Here we search 12 crystals of space group R3m for an elastic constant C33 of 122.39 GPa. The tolerance is 8.00 GPa. We calculate one candidate after the other with PET-OMAD-S in UPET 0.3.1. Earlier calculations give the mean nearest-neighbour distance of each candidate. Here they are.

```
candidate,mean nearest-neighbour distance (Å)
Ga4CdBi4S,2.63
Ga5AsP2N2,2.13
ZrZnSb2,2.68
Sc3AlInN5,2.20
Zn3CdSe3S,2.41
Al2Ga3Sb4As,2.59
AlBP2,2.07
Al7As5P2,2.42
Zn4CdSeS4,2.36
Mg3Hg4Se5S2,2.56
HfNbSiC,2.34
Al3Ga2SbAs4,2.47
```

Earlier results for crystals of space group R3m link the two properties the opposite way: a larger mean nearest-neighbour distance mostly comes with a lower elastic constant C33. This holds for crystals of space group R3m, and we use it to guide the choice.

We begin with AlBP2 and get 271.38 GPa. The result is too high. We move to a larger mean nearest-neighbour distance and take HfNbSiC (2.34 Å). It gives 269.95 GPa. That is too high. So next we pick a crystal with a larger mean nearest-neighbour distance: Ga4CdBi4S, at 2.63 Å. It gives 76.35 GPa. Draw a straight line through the last two results. It reaches the target near a mean nearest-neighbour distance of 2.56 Å. The closest remaining candidate is Mg3Hg4Se5S2 (2.56 Å), and it gives 78.81 GPa. The result is too low. We move to a smaller mean nearest-neighbour distance and take Al7As5P2 (2.42 Å). It gives 138.28 GPa. Using a straight line through the last two results, we aim for a mean nearest-neighbour distance near 2.46 Å. The best match left is Al3Ga2SbAs4, at 2.47 Å. It gives 123.56 GPa. It meets the target within the tolerance. We have found our crystal.